# Finding the biaxial strain in its plane that gives SnSb2Te4 (single layer) its target film height

We want the biaxial strain in its plane at which the film height of SnSb2Te4 (single layer) comes to 10.96 Å, give or take 0.03 Å. Calculations with PET-MAD-S 1.6 in UPET 0.3.1 should tell us. The choice is restricted to the settings we can actually run, which are -1.5, 0, +1.5 and +3 %.

At 0 %, the first result is 11.13 Å. Too high so far. One run is not enough to know which way to go, so a second one at +1.5 % follows, giving 10.95 Å. The search ends here, since this is within the tolerance. Total: two runs.